Here is the search for a band gap of 0.6 eV, within 0.1 eV, among 10 films that contain nitrogen. Each candidate was calculated in turn with PBEsol in GPAW 26.7.0. From calculations done before, the mean nearest-neighbour distance of each candidate is as follows:

```
candidate        crystal structure                   film  mean nearest-neighbour distance (Å)
TaN(11-20)                 WC type                  4.4 Å                                2.106
ScInN2(100)                   C2/m                  9.7 Å                                2.179
NaNO2(010)                    Imm2                 13.6 Å                                1.545
Ge15P2N18(0001)                  –  8 Å, P at the surface                                1.839
AlNO4(001)                    P2_1                  7.9 Å                                1.392
AlBSbN(11-20)                 P3m1                  6.8 Å                                1.771
Zr2TiN3(001)                  Immm                  4.7 Å                                2.144
AlBN2(11-20)                   R3m                  4.3 Å                                1.575
WN(11-20)                  WC type                  8.5 Å                                2.120
AlN(10-10)                wurtzite                  5.4 Å                                1.801
```

Among films that contain nitrogen, a larger mean nearest-neighbour distance has mostly gone with a smaller band gap in earlier results. That steered which candidate I picked next.

First up was AlNO4(001), with a result of 1.8 eV.

That is too high, so the next candidate needed a larger mean nearest-neighbour distance: AlBSbN(11-20), with 1.771 Å. It gave 0.4 eV.

Since the result was too low, I moved to a crystal with a smaller mean nearest-neighbour distance, AlBN2(11-20) (1.575 Å), and got 1.0 eV.

The search has come to an end without a match. Going by the results so far and the rule that guided the search, the crystal we want should have a mean nearest-neighbour distance between 1.575 Å and 1.771 Å, but none of the untried candidates falls in that range. The closest I got was AlBSbN(11-20), at 0.4 eV.